**Adjustment of shear strain between [110] and [001] to set the minimum direct gap of CaO (rock salt)**

Sought: the shear strain between [110] and [001] that gives CaO (rock salt) a minimum direct gap of 3.875 eV ± 0.004 eV. Method: PBEsol. Program: SIESTA 5.4.2. Calculations are available only at 0, +1.5, +3 and +4.5 %.

The search begins at 0 % with a result of 3.903 eV.

The value from the first run, taken at the outermost setting, was too high. This left one side of the range open, and +1.5 % was tried next, with the result 3.876 eV. The deviation from the target 3.875 eV is within the tolerance, so the search stops here.